**Adjusting the density of AlInAsP (P3m1) by biaxial strain in the (0001) plane**

This section describes a search for the biaxial strain in the (0001) plane that brings the density of AlInAsP (P3m1) to 4.151 g/cm³, within 0.010 g/cm³. All runs use PET-MAD-S 1.6 in UPET 0.3.1. Calculations are available only at the following settings: -1.2, 0, +1.2 and +2.4 %.

The search begins at 0 %, where the result is 4.232 g/cm³. At this stage the result is too high. It is known that stretching a crystal usually lowers its density. The search therefore moves to +1.2 %, where the calculated value is 4.154 g/cm³. This is sufficiently close to 4.151 g/cm³, and the search concludes at this point.